# Biaxial strain in the (001) plane needed for a chosen mean nearest-neighbour distance in Ba2SnPbO6 (P4/mmm)

We look for the biaxial strain in the (001) plane at which Ba2SnPbO6 (P4/mmm) has a mean nearest-neighbour distance of 2.237 Å, within 0.001 Å. The runs use PBEsol in VASP. The search is limited to -2.25, -1.5, -0.75 and 0 %. Runs at other settings are not possible.

We start at 0 %. The result is 2.255 Å. The value so far is too high. Since stretching a crystal usually moves its atoms apart, the next setting is -0.75 %. It gives 2.247 Å. A straight line through the last two points gives about -1.69 %. The nearest available setting is -1.5 %. It yields 2.238 Å. This is within the tolerance, so the search ends.